At which biaxial strain in the (001) plane does the density of SiC (Amm2) come to 2.893 g/cm³, within 0.006 g/cm³? This is determined from PBE calculations carried out in SIESTA. Calculations can be carried out only at 0, +1, +2 and +3 %.

The initial run is made at 0 % and yields 2.973 g/cm³. The current value is too high. It is known that stretching a crystal usually lowers its density. The search therefore moves to +2 %, which yields 2.891 g/cm³. The result is within the tolerance, so the search is complete after two runs. The setting at which the value would be exactly 2.893 g/cm³ is estimated by interpolation as about +1.95 %.